The question is at which biaxial strain in the (0001) plane the effective hole mass of GaAlN2 (P3m1) reaches 0.573 mₑ, within 0.004 mₑ. Calculations with PBEsol in VASP 6.6.1 answer it. Runs are possible only at the following settings: 0, +1.5, +3 and +4.5 %.

The first setting is 0 %. It yields 0.666 mₑ. Run 1 used the outermost setting. The value was above the target. Settings past this end do not exist. The search therefore continues inward with +1.5 %. This run gives 0.584 mₑ. The last step went the right way but not far enough. The next run is at +4.5 %, further on. It gives 0.531 mₑ. One result is above the target and one below, at +1.5 % and +4.5 %. The next setting, +3 %, lies between them. It gives 0.565 mₑ. The search ends without a match. The target, 0.573 mₑ, falls between the results for +1.5 % and +3 %. These two settings are adjacent. Neither lies within the tolerance. The best result is 0.565 mₑ, obtained with +3 %. Interpolating linearly gives about +2.4 %.